Calculations with PBEsol in VASP were run to find the biaxial strain in its plane that brings the mean nearest-neighbour distance of MgCdCl4 (single layer) to 2.5306 Å, within 0.0008 Å. For this search, the permitted settings are -0.75, 0, +0.75 and +1.5 % and no others.

A first run at 0 % results in 2.5361 Å. It is known that stretching a crystal usually moves its atoms apart. As the current value is too high, the next setting is −0.75 %, and it gives 2.5310 Å. This lies within the tolerance, and the search ends here.